A crystal with a chosen formation energy among crystals of space group Pnma that contain phosphorus

Which of 14 crystals of space group Pnma that contain phosphorus has a formation energy of -0.586 eV/atom, within 0.090 eV/atom? Each candidate is calculated in turn. The calculations use r2SCAN in VASP. The mean atomic mass of every candidate is already known. It is listed below.

```
candidate  mean atomic mass (u)
GaPO4                      27.4
CoP                        45.0
Cs2PO3F                    52.0
Na3PO4                     20.5
Li3PO4                     14.5
FePO4                      25.1
InPO4                      35.0
CsKPO3F                    38.6
AlSiP3                     29.6
CuPSe                      57.8
LiVPO5                     21.1
Ag3PO4                     52.3
MoP                        63.5
CoWP                       91.2
```

The candidates are crystals of space group Pnma that contain phosphorus. For such crystals of space group Pnma that contain phosphorus, earlier results link a higher mean atomic mass with a higher formation energy in most cases. The choice relies on this link.

1. The search starts with LiVPO5. The result is -2.635 eV/atom.
2. The result is below the target. So a crystal with a higher mean atomic mass comes next: MoP, at 63.5 u. It yields -0.602 eV/atom.

This is the crystal sought. The search is complete.